The task in this entry is to find the pressure at which the mean nearest-neighbour distance of In5AgTe8 (C2) comes to 2.7508 Å, with a tolerance of 0.0020 Å. I use PBEsol in VASP. Calculations can be done at 0, 1, 2 and 3 GPa and at no other settings.

Beginning with 3 GPa, I get 2.7400 Å. I next try 2 GPa, because the current value is too low and pressure usually brings the atoms closer together. The run gives 2.7521 Å. With this value inside the tolerance, the search is complete after two runs. If I interpolate between the runs, exactly 2.7508 Å falls at roughly 2.11 GPa.